The task is to find the share of Mg replaced by Cd that gives Mg3As2 (Pn-3m) a formation energy of −0.335 eV/atom, to within 0.020 eV/atom. The runs use rev-vdW-DF2 in CP2K 2026.2. Calculations are available only at the following settings: 0, 50, 83.3 and 100 %.

The first run, at 100 %, gives 0.109 eV/atom. Starting at an extreme setting gave a value above the target. The remaining candidates therefore all lie on one side, and 83.3 % is tried next. The result is 0.036 eV/atom. The last step did not go far enough. At 50 % the result is −0.122 eV/atom. Drawing a straight line through the last two results puts the target near 5 %. At the nearest setting, 0 %, the result is −0.347 eV/atom. With this value inside the tolerance, no further runs are needed.